**Search over pressure for a prescribed lattice parameter c of LaLuAl2O6 (P-3m1)**

To identify the pressure giving a lattice parameter c of 11.28 Å (tolerance 0.01 Å) for LaLuAl2O6 (P-3m1), we performed PBEsol calculations in GPAW 26.7.0 at several settings. Runs are available at 0, 5, 10, 15 and 20 GPa and at no other settings.

The initial setting of 0 GPa results in 11.41 Å. Given that pressure usually shortens the lattice parameters, and that the value found so far is too high, the search continues at 10 GPa. The result there is 11.32 Å. From the last two runs, a linear estimate puts the target at approximately 14.4 GPa. At 15 GPa, the closest available setting, the value is 11.28 Å. With the target of 11.28 Å now matched within the tolerance, the search ends after three runs.